## Screening of crystals that contain titanium for a given formation energy

Which of 10 crystals that contain titanium has a formation energy of -0.796 eV/atom, within 0.090 eV/atom? Formation energy is calculated for one candidate at a time with PBEsol in VASP. Table: mean nearest-neighbour distance per candidate, from earlier calculations.

```
candidate,mean nearest-neighbour distance (Å)
Ti7TaSi8 (Pmmm),2.60
ZrTiVN3 (I4mm),2.05
ZrTi3Si2Ge2 (Pm),2.53
Ti2NbVSi8 (C222),2.50
Sr2TiCrO6 (Fm-3m),2.07
Ti3MnS6 (R-3),2.37
Ti3AlN (Pm-3m),2.21
HfTiO4 (R-3m),2.09
TiNbAl6 (P4/mmm),2.70
Ti2VWO8 (Cmm2),1.94
```

Earlier results for crystals that contain titanium show that those with a larger mean nearest-neighbour distance mostly have a higher formation energy. This guides the choice of candidates.

First calculated: Ti2VWO8, with a formation energy of -2.687 eV/atom. Below target. A candidate with a larger mean nearest-neighbour distance is taken: Ti3MnS6, mean nearest-neighbour distance = 2.37 Å, giving -1.340 eV/atom. Fitting a straight line to the last two points gives a mean nearest-neighbour distance of about 2.54 Å. ZrTi3Si2Ge2, at 2.53 Å, is the nearest match left. It yields -0.778 eV/atom. This crystal fits the search, which ends after three runs.